**Searching crystals of space group P-4m2 for a target minimum optical phonon frequency**

Which of 12 crystals of space group P-4m2 has a minimum optical phonon frequency of 88.2 cm⁻¹, within 4.0 cm⁻¹? We calculate the minimum optical phonon frequency for one candidate at a time, using SevenNet-l3i5 in SevenNet.

The table below lists the bulk modulus of each candidate. These values come from earlier calculations.

| candidate | bulk modulus (GPa) |
|---|---|
| GaInAs2 | 52.9 |
| VFeNi3Pd3 | 159.0 |
| TiFeNi3Pd3 | 180.2 |
| GeSn2C | 71.7 |
| GeSnC14 | 248.5 |
| GaInP2 | 62.5 |
| GaInSb2 | 32.5 |
| Zr3Ti3In2C2 | 139.4 |
| Si3Ge | 85.6 |
| In4Sb3P | 41.5 |
| GaInN2 | 147.2 |
| CdPbP2 | 49.3 |

For crystals of space group P-4m2, earlier results show that the bulk modulus and the minimum optical phonon frequency mostly rise together. So a higher bulk modulus points to a higher minimum optical phonon frequency. I chose candidates with this in mind.

For VFeNi3Pd3, the first candidate, we get 68.7 cm⁻¹.

This is too low. So we pick a crystal with a higher bulk modulus: TiFeNi3Pd3, with 180.2 GPa. It gives 86.7 cm⁻¹.

This is within the tolerance of the target. So this is the crystal we were looking for.